Search among crystals of space group R-3m that contain nitrogen for a target elastic constant C13

Target: an elastic constant C13 of 97 GPa, within 2 GPa. Candidates: 14 crystals of space group R-3m that contain nitrogen. Method: r2SCAN in the unnamed code, one candidate per run.

The table lists the formation energy of every candidate, taken from earlier calculations.

```
candidate  formation energy (eV/atom)
Ga3AlN4                        −0.484
LaY4N5                         −1.858
Y2ScGaN4                       −1.490
AlIn3N4                        −0.194
Ti3AlN4                        −1.775
MgSn3C4N8                      −0.005
Mg2Ni3N                         0.175
Y2ScInN4                       −1.487
Sc3AlN4                        −1.948
MgZn3C4N8                      −0.288
Ca3MgC4N8                      −0.965
Y3AlN4                         −1.663
ScInN2                         −1.032
SnN3                            0.914
```

The search is guided by earlier results for crystals of space group R-3m that contain nitrogen, in which a higher formation energy mostly came with a lower elastic constant C13. The first candidate is Ti3AlN4. Its elastic constant C13 comes out as 155 GPa. Above target, so the next candidate is Mg2Ni3N, with a higher formation energy of 0.175 eV/atom. It gives 85 GPa. Linear estimate from the last two results: a formation energy of about −0.159 eV/atom. The closest remaining candidate is AlIn3N4, at −0.194 eV/atom. Result: 97 GPa. The crystal meets the criterion, so no further candidate is needed. Total: three runs.